The target is a lattice parameter b of 4.3472 Å for HfTi5Si6 (Pmmm), within 0.0200 Å. To find the pressure that gives it, runs with PET-MAD-S 1.6 in UPET 0.3.1 were made. Only the following settings are available for the runs: 0, 5, 10 and 20 GPa.

With the first setting, 10 GPa, the value is 4.1233 Å. It is known that pressure usually shortens the lattice parameters. As the current value is too low, the next setting is 0 GPa, and it gives 4.3379 Å. The target of 4.3472 Å is met within the tolerance, and no further runs are needed.